The task is to find which of 9 crystals that contain fluorine has a minimum direct gap of 0.84 eV, within 0.20 eV. Single-candidate runs with PBEsol in FLEUR are used. All structures had been relaxed with r2SCAN before these calculations.

Known mean atomic mass of the candidates:

| candidate | mean atomic mass (u) |
|---|---|
| BaLiF3 (cubic perovskite) | 40.25 |
| YOF (R-3m) | 41.30 |
| BaCdAsF (P4/nmm) | 85.92 |
| LaOF (R-3m) | 57.97 |
| BaCdSbF (P4/nmm) | 97.62 |
| Rb2NaAlF6 (Fm-3m) | 33.49 |
| BaCdPF (P4/nmm) | 74.93 |
| CsBiF4 (R-3m) | 69.65 |
| CsPbIF2 (P4/mmm) | 101.00 |

Among crystals that contain fluorine, a higher mean atomic mass mostly goes with a smaller minimum direct gap, according to earlier results. The choice of the next candidate follows this trend.

First, BaCdPF is calculated, giving 1.06 eV. Too high. Moving to a higher mean atomic mass, BaCdAsF (85.92 u) is calculated next and gives 0.91 eV. This crystal satisfies the tolerance for the target value 0.84 eV, which ends the search after two runs.